The aim is to find, among 14 crystals of three elements, one with a minimum direct gap of 2.618 eV within 0.080 eV. Candidates are calculated one at a time with TPSS in VASP.

The volume per atom of every candidate is known from previous calculations and is tabulated as follows.

```
candidate,structure,volume per atom (Å³)
InAlN2,R-3m,10.6
Ca2ZnN2,I4/mmm,16.2
AlGa2As3,I-4m2,23.3
ScInN2,Pmc2_1,15.2
AlB5N6,R3,6.7
Zn3Cd4S7,Imm2,23.2
ScGa3O6,Cm,11.4
Pb2TeSe,R-3m,32.1
YInN2,R3m,17.2
CaSiAs2,I-42d,24.1
MgZn2S3,P3m1,20.9
YNbO4,P2_1,12.2
IrHS2,R3m,17.1
Y2GaN3,Cm,15.4
```

Among crystals of three elements, a larger volume per atom has in earlier results mostly gone with a smaller minimum direct gap. The search makes use of this.

1. The calculation for Ca2ZnN2, the first candidate, gives a minimum direct gap of 0.967 eV.
2. This is too low, so a crystal with a smaller volume per atom is taken next: AlB5N6, whose volume per atom is 6.7 Å³. It gives 5.657 eV.
3. A linear estimate places the target at a volume per atom of about 12.9 Å³. Among the remaining candidates, YNbO4 is nearest with 12.2 Å³, and its result is 2.672 eV.

The crystal therefore meets the requirement, and the search stops after three runs.